Among 11 cadmium-doped crystals, one with a change in volume per atom of 1.65 % is sought, within 0.08 %. The candidates are calculated one by one with PET-MAD-S 1.6 in UPET 0.3.1. Earlier calculations give the distance to the site's neighbours for every candidate. They are listed here.

```
candidate   crystal structure                      defect  mean distance to neighbours (Å)
Ga2HgTe4                  I-4  Cd-doped, cell of 35 atoms                            2.806
Al4GaP5                   R3m  Cd-doped, cell of 30 atoms                            2.512
Al2GaInSb4               Amm2  Cd-doped, cell of 32 atoms                            2.800
Al2Ru                  I4/mmm  Cd-doped, cell of 48 atoms                            2.844
SrTiO3       cubic perovskite  Cd-doped, cell of 40 atoms                            2.742
NaBi                   P4/mmm  Cd-doped, cell of 32 atoms                            3.415
Hf6NiSb2                P-62m  Cd-doped, cell of 27 atoms                            2.989
ScAuSn           half-Heusler  Cd-doped, cell of 48 atoms                            2.860
Al3GaAsP3                Pmm2  Cd-doped, cell of 32 atoms                            2.517
AlGaIn4Sb6                 Pm  Cd-doped, cell of 24 atoms                            2.785
MgZnO2                   P3m1  Cd-doped, cell of 32 atoms                            2.154
```

Among cadmium-doped crystals, a larger distance to the site's neighbours usually goes with a smaller change in volume per atom. The search uses this to pick the next candidate.

The first candidate is Cd-doped AlGaIn4Sb6. Its change in volume per atom comes out as -0.45 %.

The last result is too low. A smaller distance to the site's neighbours should help, so Cd-doped MgZnO2 (2.154 Å) is calculated. It gives 2.05 %.

This is too high. So a crystal with a larger distance to the site's neighbours is next: Cd-doped Al4GaP5, with 2.512 Å. It gives 1.61 %.

This crystal meets the target. No further candidates were checked.